### Setting the volume per atom of H2C6S2I2O (P-1) by varying the pressure

Which pressure gives H2C6S2I2O (P-1) a volume per atom of 15.467 Å³, within 0.100 Å³? We address this with r2SCAN+D3(BJ) calculations in the unnamed code. Calculations are available only at 0, 1.5, 3 and 4.5 GPa.

The initial setting is 0 GPa. It yields 16.863 Å³.

The current result is too high. It is known that pressure lowers the volume per atom. This points to 1.5 GPa, which yields 15.484 Å³. The target, 15.467 Å³, is thus met within the tolerance. In total the search took two runs.